The aim is to find the pressure at which the volume per atom of ZrNb5N6 (R32) reaches 10.99 Å³, within 0.01 Å³. Calculations with PET-OMat-S in UPET are used. Runs can be made at 0, 1.5, 3 and 6 GPa and at no other settings.

A first run at 0 GPa gives 11.10 Å³. Because pressure lowers the volume per atom, a value that is too high points to the next setting, 3 GPa. It gives 11.00 Å³. The result meets the target of 10.99 Å³ within tolerance, so the search stops here, after two runs.